At which biaxial strain in the (0001) plane does the band gap of InTe (P6_3/mmc) reach 0.302 eV, within 0.010 eV? We answer this with PBE+D3(BJ) calculations in VASP. The workflow accepts only -3.6, -2.4, -1.2 and 0 % as settings, so the answer has to come from this list.

The first run, at 0 %, gives 0.237 eV. We begin at the edge of the range and get a value that is too low. This leaves one direction open, so we continue with −2.4 % and obtain 0.368 eV. A straight line through the last two points meets the target at roughly −1.2 %. At −1.2 %, the nearest setting, we get 0.301 eV. That is close enough to the target of 0.302 eV, and the search ends.

The following table collects the runs described above in the order in which they were carried out.

| strain (%) | band gap (eV) |
|---|---|
| 0 | 0.237 |
| −2.4 | 0.368 |
| −1.2 | 0.301 |